For 12 crystals that contain tellurium, the band gap is computed one by one with PBE using Quantum ESPRESSO 7.5, until a value of 1.64 eV within 0.07 eV is found.

For each candidate, the mean atomic mass is available in advance, as shown below.

```
candidate      structure  mean atomic mass (u)
AgSnTeSe             R3m                108.29
ZnCd3TeSe3           R3m                 95.89
TeO2          P2_12_12_1                 53.20
Mg2Zn2TeSe2S        Fmm2                 62.12
Hg4Te2SeS             Pm                146.07
Mn2TeSe            P-6m2                 79.11
GaAuTe2             C2/m                130.47
PdTe2          CdI2 type                120.54
Cd4TeS3            P-43m                 84.18
HgPb4Te4Se           R3m                161.88
Cd3Te2Se            P3m1                111.90
BaMgTeSe             R3m                 92.05
```

The choice is guided by earlier results for crystals that contain tellurium, in which the band gap is mostly smaller where the mean atomic mass is higher. The first crystal calculated is HgPb4Te4Se, with a band gap of 0.59 eV. Too low a value calls for a lower mean atomic mass, and PdTe2, with 120.54 u, is calculated next, yielding 0.00 eV. For PdTe2, the rule of thumb fails, as the result departs from the target. Other factors besides the mean atomic mass must play a part, and the search proceeds. Since the result is too low, a lower mean atomic mass is required. The candidate Mg2Zn2TeSe2S (62.12 u) gives 1.68 eV. The crystal looked for is thus identified, its result matching the target of 1.64 eV.